Finding the share of W replaced by Nb at which W3MoSe2S6 (single layer) reaches a target lattice parameter a

This section seeks the share of W replaced by Nb that brings the lattice parameter a of W3MoSe2S6 (single layer) to 6.530 Å, within 0.010 Å. The calculations are done with PBEsol in GPAW 26.7.0. Only the settings 0, 33.3, 66.7 and 100 % were available for the runs.

With 0 % as the first setting, the result is 6.353 Å.

Because the opening run already used the outermost setting and came out too low, the search could move in one direction only. The next run used 33.3 %, with the result 6.458 Å.

From a straight line through the last two points, about 56 % should reach the target. Running at the nearest setting, 66.7 %, gives 6.525 Å.

The tolerance is satisfied at this point, which concludes the search.